The search covers 12 crystals that contain zirconium. The goal is a density within 0.20 g/cm³ of 6.75 g/cm³, computed with PBEsol in VASP for one candidate after another. The following table gives the mean atomic mass, already known, for each candidate.

```
candidate    structure  mean atomic mass (u)
ZrCd3           I4/mmm                107.11
ZrTiGe2           Pmmn                 71.09
ZrHfMn4         P6_3mc                 81.58
Zr2TaNbN4         Pmm2                 64.04
ZrGe5N8           R-3m                 40.46
ZrVN2             Imm2                 42.55
ZrV2B6            R-3m                 28.66
ZrAlWC           P-3m1                 78.51
ZrHfAl2Ni2       P-62m                 73.51
ZrTiO4        P2_12_12                 33.85
ZrCo6Si3Ge3      P-6m2                 57.46
Zr3TaC4          Pm-3m                 62.83
```

Earlier calculations on crystals that contain zirconium show mean atomic masses and densities rising mostly together: a higher mean atomic mass tends to come with a higher density. The search relies on this. We begin with ZrAlWC. Its density comes out as 8.82 g/cm³. The result lies above the target. A crystal with a lower mean atomic mass comes next, ZrGe5N8 (40.46 u), and gives 6.31 g/cm³. A straight line through the two latest results reaches the target at a mean atomic mass near 47.13 u. ZrVN2 has the closest mean atomic mass of the remaining crystals, 42.55 u, and yields 6.82 g/cm³. That matches the target of 6.75 g/cm³, and the search among the crystals stops here.